Finding the strain along [100] under uniaxial stress that gives Bi2SeO2 (I4/mmm) a prescribed volume per atom

For Bi2SeO2 (I4/mmm), the volume per atom depends on the strain along [100] under uniaxial stress. The aim is to find the setting that gives 18.231 Å³ within a tolerance of 0.010 Å³, and PBEsol calculations in the unnamed code are used for this. Only a limited set of settings is available for the calculations, namely -1.5, -0.75, 0, +0.75 and +1.5 %.

A starting value of 18.274 Å³ is obtained at +0.75 %. The next setting is fixed by the observation that stretching a crystal usually gives it more volume. As the present value is too high, the run is made at -0.75 %. It gives 18.174 Å³. A straight line through the last two runs reaches the target at about +0.11 %. The nearest available setting is 0 %, which gives 18.224 Å³. This is within the tolerance, and the search is ended.